## A target band gap among crystals of space group P31m

The task is to find, among 12 crystals of space group P31m, one whose band gap is 5.036 eV, within 0.100 eV. Candidates are calculated one after another with PBE0@PBE in GPAW. All structures used here come from a prior relaxation with PBEsol.

Below, each candidate appears with its mean atomic mass, which is already known.

| candidate | mean atomic mass (u) |
|---|---|
| Al3GaB2N6 | 21 |
| Si5GeC6 | 24 |
| Si5PbC6 | 35 |
| K3Nb3B2O12 | 30 |
| SiSn5C6 | 58 |
| Cd6Te5S | 112 |
| Si5SnC6 | 28 |
| Al6SbAs5 | 55 |
| AlGa2In3N6 | 50 |
| Al3Ga2BN6 | 26 |
| ZnCd5S6 | 68 |
| Al6Sb5As | 70 |

The choice is guided by earlier results for crystals of space group P31m, where a higher mean atomic mass mostly went along with a smaller band gap. Candidate one: Al6SbAs5. Result: 2.749 eV. The result is below the target, which points to a crystal with a lower mean atomic mass. For Al3GaB2N6, with a mean atomic mass of 21 u, the value obtained is 5.967 eV. Following a straight line through the last two points, we look for a mean atomic mass near 31 u. That leads to K3Nb3B2O12 (30 u), with a result of 5.000 eV. This is the crystal we were looking for, so the search ends here.